The aim here is to find the strain along [0001] under uniaxial stress at which TaWC2 (R-3m) has a Fermi velocity of 7.475 ×10⁵ m/s, give or take 0.010 ×10⁵ m/s. Each run uses PBE in GPAW 26.7.0. Runs can be done only at 0, +1.2, +2.4 and +3.6 %, and at no other settings.

First up is 0 %, giving 7.329 ×10⁵ m/s. Run one used an extreme setting, and its value was too low. That leaves settings on one side only, and +2.4 % comes next, giving 7.507 ×10⁵ m/s. One result is on each side of the target, at 0 % and +2.4 %. The run at +1.2 % in between comes out at 7.447 ×10⁵ m/s. The search ends without a match. The target of 7.475 ×10⁵ m/s falls between the results for the neighbouring settings +1.2 % and +2.4 %, and both miss the tolerance. +1.2 % comes closest with 7.447 ×10⁵ m/s. Interpolating linearly puts the target at roughly +1.8 %.